**Exercise: matching a maximum zone-centre phonon frequency without LO shift within a set of crystals that contain titanium**

Among 13 crystals that contain titanium, we search for one with a maximum zone-centre phonon frequency without LO shift of 678 cm⁻¹ within 20 cm⁻¹, calculating each candidate separately with PET-MAD-S 1.6 in UPET.

Before starting, we collect the mean nearest-neighbour distance of each candidate from earlier calculations in a table.

\begin{tabular}{lr}
\hline
candidate & mean nearest-neighbour distance (Å) \\
\hline
Ti6AuIr (Pm-3) & 2.56 \\
TiNb2CN2 (Imm2) & 2.16 \\
Ti3Nb3Ga2 (Pmm2) & 2.62 \\
Ti2SiGe (Pmmm) & 2.62 \\
Zr2HfTi2N5 (I4/mmm) & 2.19 \\
TiTaAl2 (Amm2) & 2.81 \\
Ti2CN (P-3m1) & 2.14 \\
ZrTi2Cd2Sn2 (Fmmm) & 2.85 \\
TiTaAl2 (P3m1) & 2.82 \\
Ti2MoCN2 (Imm2) & 2.11 \\
Ti2CO2 (I-4m2) & 1.88 \\
TiTa3C3 (R3m) & 2.17 \\
TiCu (P4/nmm) & 2.58 \\
\hline
\end{tabular}

Earlier results for crystals that contain titanium show that those with a larger mean nearest-neighbour distance mostly have a lower maximum zone-centre phonon frequency without LO shift. This guides the choice of the next candidate. For Ti3Nb3Ga2, the first candidate, the result is 295 cm⁻¹. Too low, then. Next is Ti2MoCN2, whose mean nearest-neighbour distance of 2.11 Å is smaller, and it yields 666 cm⁻¹. With this crystal the search ends after two runs.